This search looked for the share of Sn replaced by Ge that brought the mean nearest-neighbour distance of Sn2O3 (R-3) to 1.96 Å, with a tolerance of 0.01 Å, using rev-vdW-DF2 in VASP. Runs were possible only at the following settings: 0, 25, 50, 75 and 100 %.

Starting at 0 %, the calculated value was 2.11 Å.

A value that was too high came from the first run, which had used the setting at the end of the range. The search therefore continued with 50 % on the only side left, and this run gave 2.02 Å.

A linear estimate from the last two runs put the target at about 83 %, so the next run was made at the nearest available setting, 75 %. It gave 1.96 Å.

The tolerance was met at this point, and the search ended.